The task is to find, among 11 crystals that contain boron, one whose formation energy is -1.65 eV/atom within 0.08 eV/atom. The formation energy comes from PBE calculations in GPAW, run for one candidate at a time. The table lists the mean nearest-neighbour distance for each candidate, as obtained in earlier calculations.

<table>
<tr><th>candidate</th><th>structure</th><th>mean nearest-neighbour distance (Å)</th></tr>
<tr><td>Ru2B3</td><td>P6_3/mmc</td><td>2.055</td></tr>
<tr><td>LuFe2B2</td><td>I4/mmm</td><td>2.201</td></tr>
<tr><td>LaCr2BO6</td><td>R32</td><td>1.758</td></tr>
<tr><td>LiAgSi2B2</td><td>P-3m1</td><td>2.253</td></tr>
<tr><td>AlGa2BAs4</td><td>Pm</td><td>2.299</td></tr>
<tr><td>W4BS</td><td>I-4m2</td><td>2.242</td></tr>
<tr><td>Cd4B3SbO10</td><td>Cm</td><td>1.653</td></tr>
<tr><td>GaBSbP</td><td>P3m1</td><td>2.170</td></tr>
<tr><td>GaB3P4</td><td>P-43m</td><td>2.064</td></tr>
<tr><td>GaB5As6</td><td>Cm</td><td>2.112</td></tr>
<tr><td>InBAsP</td><td>R3m</td><td>2.223</td></tr>
</table>

Earlier results for crystals that contain boron show that those with a larger mean nearest-neighbour distance mostly have a higher formation energy. That guides the choice of the next candidate.

1. First up is W4BS. Its formation energy comes out at 0.40 eV/atom.
2. The result is above the target, so I moved to a crystal with a smaller mean nearest-neighbour distance, namely Cd4B3SbO10 at 1.653 Å. It gives -1.65 eV/atom.

With this result inside the tolerance, the search is complete after two runs.